The Debye temperature of MgS (rock salt) depends on the pressure. Using PBEsol in Quantum ESPRESSO, we search for the setting that brings it to 658.30 K, within 4.00 K. Calculations can be carried out only at the following settings: 0, 3, 6, 9 and 12 GPa.

We begin at 0 GPa and obtain 574.24 K. An extreme setting was tried first. Its result falls short of the target, which leaves settings on one side only. Next: 6 GPa, with 621.18 K.

From the last two runs, a linear estimate gives about 10.7 GPa. The next run is made at 12 GPa, the setting closest to it, with the result 657.56 K. Since this is within the tolerance, the search is complete.